For NbMo3S8 (Pmm2), we ask which biaxial strain in the (010) plane gives an in-plane stress of 3.1 GPa, with a tolerance of 0.6 GPa, and answer it with PBE+D3(BJ) runs in VASP 6.6.1. Runs can be performed at -2.4, -1.2, +1.2 and +2.4 %, but not at any intermediate setting.

At -2.4 %, the first result is -7.0 GPa. Because more stretching needs more tensile stress, a value that is too low points toward +1.2 %. That run gives 3.1 GPa. This lies within the tolerance, which completes the search.